### Search among crystals that contain hafnium for a set formation energy

Goal: among 11 crystals that contain hafnium, find one with a formation energy of -1.319 eV/atom (tolerance 0.100 eV/atom). Each candidate is calculated separately in VASP at the PBEsol level. Each candidate already has a calculated mean nearest-neighbour distance. These are:

```
candidate	mean nearest-neighbour distance (Å)
HfTi7S8 (P-6m2)	2.4548
Hf3As2S3 (P-62m)	2.5560
Ca3HfAs2C (P-6m2)	2.6012
Zr2Hf4SiGeO16 (P-4m2)	1.8632
ZrHf2TiSi4 (Pmmm)	2.6898
HfSn3S8 (I-42m)	2.4801
Hf3Ni4Si (Pm)	2.4801
Zr5HfN8 (R-3m)	2.1196
Hf3TaC4 (P-43m)	2.1046
HfVO4 (P-42_1m)	1.9351
HfMoN2O2 (C2/m)	1.9144
```

Earlier results for crystals that contain hafnium show that those with a larger mean nearest-neighbour distance mostly have a higher formation energy. This guides the choice.

The first calculation, for Hf3TaC4, gives -0.264 eV/atom. Since the value is too high, a crystal with a smaller mean nearest-neighbour distance is chosen next. This is Zr2Hf4SiGeO16, with 1.8632 Å, and it gives -3.127 eV/atom. Drawing a straight line through the two latest points gives a mean nearest-neighbour distance of roughly 2.0156 Å. HfVO4, with 1.9351 Å, is nearest and yields -2.987 eV/atom. Closest so far: Hf3TaC4, at -0.264 eV/atom. The search rule and the results point to a mean nearest-neighbour distance from 1.9351 Å to 2.1046 Å for the wanted crystal, and no untried candidate has one in that range. Search closed after three runs with no crystal found.